## Longitudinal speed of sound screening of crystals that contain indium against a target value

Among 10 crystals that contain indium, one is sought whose longitudinal speed of sound equals 4.447 km/s to within 0.070 km/s. Calculations with r2SCAN in GPAW are made for a single candidate at a time. The mean nearest-neighbour distance of each candidate is known from earlier calculations and is listed below.

```
candidate       structure  mean nearest-neighbour distance (Å)
Li3In               Fm-3m                               2.8836
InAlSb2              P3m1                               2.7126
GaInAg2S4           I-42m                               2.3899
In2CdSnAs2P2         Fmm2                               2.5669
InP           zinc blende                               2.5544
Ga2In2AsP3           Amm2                               2.4440
InAs            rock salt                               2.8411
Zn2InCuS4           I-42m                               2.3375
AlGaInP3             P3m1                               2.3935
AlGa2InAsP3            Pm                               2.4033
```

The choice is guided by earlier results for crystals that contain indium, in which a larger mean nearest-neighbour distance usually accompanies a lower longitudinal speed of sound.

First to be calculated is InAs, with a longitudinal speed of sound of 4.136 km/s.

This is too low, so a crystal with a smaller mean nearest-neighbour distance comes next: InAlSb2, whose mean nearest-neighbour distance is 2.7126 Å. It gives 4.134 km/s.

The rule of thumb fails for InAlSb2, whose result lies further from the target, so the mean nearest-neighbour distance cannot be all that matters. The search continues from here. With the value below the target, a candidate with a smaller mean nearest-neighbour distance is needed, and In2CdSnAs2P2 (2.5669 Å) gives 4.445 km/s.

This meets the target of 4.447 km/s to within tolerance, and the search among the crystals ends.